Calculations with PBEsol in VASP are used to find at which biaxial strain in the (001) plane the strain normal to the plane of Sr3HfTiO7 (I4mm) equals 1.4 %, within 0.1 %. Calculations are available only at -2.4, -1.2, +1.2 and +2.4 %.

At +1.2 %, the first calculation gives -0.7 %. So far the value is too low. It is known that a crystal that is stretched in a plane usually gets thinner across it, and this points to -1.2 % as the next setting. The calculation there gives 0.7 %. On a straight line through the last two runs, the target falls at roughly -2.4 %. The next run is therefore at -2.4 %, which gives 1.5 %. The result is within the tolerance, and with that the search is complete after three runs.